Which of 12 crystals of space group R3m attains a minimum direct gap of 2.28 eV, within a tolerance of 0.08 eV? Candidates are calculated in turn, at the HSE06 level in the unnamed code. The crystal structures had previously been relaxed with PBE+D3(BJ).

The candidates, together with their mean atomic mass, already known, are set out below.

| candidate | mean atomic mass (u) |
|---|---|
| Bi4Te3S3 | 131.49 |
| InSe | 96.90 |
| TaSbC2 | 81.68 |
| TaBiC2 | 103.49 |
| BiSbTe2Se | 132.98 |
| Ga2TeSe | 86.50 |
| BiAsTe2Se | 123.61 |
| MoTeSe | 100.84 |
| In2TeSe | 109.05 |
| ScBiTe2Se | 117.62 |
| Sc2TeSeS | 65.71 |
| CaMg2HgO4 | 44.16 |

Earlier results for crystals of space group R3m show that those with a higher mean atomic mass mostly have a smaller minimum direct gap, and this guides the choice of candidate.

Starting with CaMg2HgO4, one obtains a minimum direct gap of 2.69 eV.

As the result exceeds the target, the next candidate should have a higher mean atomic mass. Sc2TeSeS, with 65.71 u, yields 2.26 eV.

This is the crystal that was looked for, and no further candidates need be examined.